### Search over strain along [100] under uniaxial stress for a target band gap in V2MoO8 (Cmm2)

Task for V2MoO8 (Cmm2): tune the strain along [100] under uniaxial stress until the band gap hits 1.352 eV, within 0.007 eV. All runs use MGGAC in VASP. Before these calculations, another method, r2SCAN, relaxes the crystal structures. We can run the calculations only at -1, 0, +1 and +2 %.

We start at 0 % and get 1.407 eV.

Too high so far, and the direction is unclear from a single run. We add a run at -1 %: 1.462 eV.

From the last two runs a straight line gives roughly +1.0 %. We take +1 % as the nearest setting. Result: 1.367 eV.

We continue in the same direction, to +2 %, since the last step falls short. Result: 1.332 eV.

Neither +1 % nor +2 % gives a result within the tolerance of the target value, although 1.352 eV lies between them and the two settings are neighbours. +1 % is closer, at 1.367 eV. Drawing a straight line between the two results, the target falls at about +1.4 %.